It is to be determined at which share of C replaced by Ge the bulk modulus of C (diamond) reaches 442.6 GPa, within 20.0 GPa. This is answered by calculations with PBEsol in GPAW. Runs are possible at the following settings only: 0, 25, 50, 87.5 and 100 %.

The search is started at 50 %, where 190.8 GPa is found. The result is too low, and one run does not show which way the setting should be changed. A second run is therefore made at 0 %, giving 452.2 GPa. The search therefore ends, the target of 442.6 GPa having been reached within the tolerance after two runs.